Among 11 lead-doped crystals, we look for one with a substitution energy of 1.419 eV, to within 0.090 eV. Calculations use PBEsol in VASP 6.6.1, one candidate per run.

From earlier calculations, the distance to the site's neighbours of each candidate is already known:

```
candidate   crystal structure                                                                defect  mean distance to neighbours (Å)
Ti2InN               P6_3/mmc                                            Pb-doped, cell of 32 atoms                             3.01
CsBi2             cubic Laves                                            Pb-doped, cell of 24 atoms                             3.38
AlBSb2                    R3m                                            Pb-doped, cell of 28 atoms                             2.82
Ga4Sb3P                 P-43m                                            Pb-doped, cell of 32 atoms                             2.85
Al3In                  I4/mmm                                            Pb-doped, cell of 32 atoms                             3.12
Al2GaIn2N5                R3m                                            Pb-doped, cell of 30 atoms                             2.22
LaBiO3                    R3c                                            Pb-doped, cell of 30 atoms                             2.39
TlPt5Si                P4/mmm  Pb-doped, +2.25% biaxial strain in the (001) plane, cell of 28 atoms                             2.90
Mn2CoNiSb2                R3m                                            Pb-doped, cell of 24 atoms                             2.58
GaInSbAs                 P3m1                                            Pb-doped, cell of 36 atoms                             2.88
ZnGa4CdO8               F-43m                                            Pb-doped, cell of 28 atoms                             2.27
```

We choose candidates with one rule in mind: in earlier results for lead-doped crystals, those with a larger distance to the site's neighbours mostly had a lower substitution energy.

1. The first candidate is Pb-doped Al3In, with a substitution energy of 0.718 eV.
2. That's too low, so next is a crystal with a smaller distance to the site's neighbours: Pb-doped GaInSbAs, at 2.88 Å. It gives 0.709 eV.
3. The rule of thumb fails for Pb-doped GaInSbAs, whose result moved away from the target. The distance to the site's neighbours alone does not settle it, so we keep going. Because the result is too low, Pb-doped Mn2CoNiSb2 is calculated next. Its distance to the site's neighbours of 2.58 Å is smaller, and it yields 1.466 eV.

This is the crystal we were looking for, so the search ends here.